# The longitudinal speed of sound across crystals of space group R3m that contain phosphorus and the crystal closest to a target

The task: find, among 14 crystals of space group R3m that contain phosphorus, a crystal whose longitudinal speed of sound is 6.88 km/s within 0.10 km/s. We run PET-OMat-S in UPET, one candidate at a time.

This table gives the known mean atomic mass for every candidate.

```
candidate   mean atomic mass (u)
Al3In2Sb4P                 82.86
Al5As2P3                   37.77
B5SbAs3P                   43.16
In2AsP                     83.88
GaInSbP                    84.32
Ga4SbAsP2                  67.19
GaBP2                      35.62
AlGa4Sb3P2                 73.31
Li2Zn2AsP                  41.76
InBP2                      46.89
AlBP2                      24.93
GaIn4As3P2                 81.57
GaIn4P5                    68.39
Al4InP4N                   36.07
```

In earlier results for crystals of space group R3m that contain phosphorus, the longitudinal speed of sound was mostly lower where the mean atomic mass was higher. This tells us which candidate to try next.

1. The first calculation, for AlGa4Sb3P2, gives a longitudinal speed of sound of 4.53 km/s.
2. Since that is too low, we choose Al5As2P3, with a lower mean atomic mass of 37.77 u, and obtain 6.83 km/s.

This is the crystal we were after, found after two runs.